Selecting from crystals that contain phosphorus by bulk modulus

We look among 14 crystals that contain phosphorus for one with a bulk modulus of 50 GPa, within 6 GPa. The bulk modulus is calculated for one candidate at a time, with PET-MAD-S 1.6 in UPET 0.3.1.

For each candidate, the mean nearest-neighbour distance is known from earlier calculations. The values are as follows.

\begin{tabular}{lrr}
\hline
candidate & structure & mean nearest-neighbour distance (Å) \\
\hline
AlGa2In3P6 & P3m1 & 2.434 \\
GaIn4Sb2P3 & R3m & 2.583 \\
AlBSbP & P3m1 & 2.157 \\
Al4Sb2AsP & Cm & 2.486 \\
Ga2In2Sb3P & Fmm2 & 2.555 \\
GaIn5BiP5 & Pmm2 & 2.548 \\
TaWMo3P5 & P3m1 & 2.464 \\
Al4In2SbAs3P2 & Cm & 2.456 \\
K2Sn2SbP & P3m1 & 2.985 \\
GaB3P4 & Cm & 2.006 \\
In5As2P3 & Cm & 2.573 \\
InCuSn2P4 & I-4 & 2.388 \\
Al4GaAs2P3 & Imm2 & 2.388 \\
WP & I4\_1md & 2.453 \\
\hline
\end{tabular}

The choice follows a trend from earlier results for crystals that contain phosphorus: where the mean nearest-neighbour distance is larger, the bulk modulus is mostly lower. The first candidate is AlGa2In3P6. Its bulk modulus comes out at 72 GPa. This is too high, so a crystal with a larger mean nearest-neighbour distance is next: Al4Sb2AsP, with 2.486 Å. It gives 61 GPa. Too high, so a crystal with a larger mean nearest-neighbour distance is tried: GaIn5BiP5, at 2.548 Å, which gives 61 GPa. Since the value is too high, we try GaIn4Sb2P3. Its mean nearest-neighbour distance of 2.583 Å is larger. The result is 54 GPa. This crystal is the one sought, and the search stops.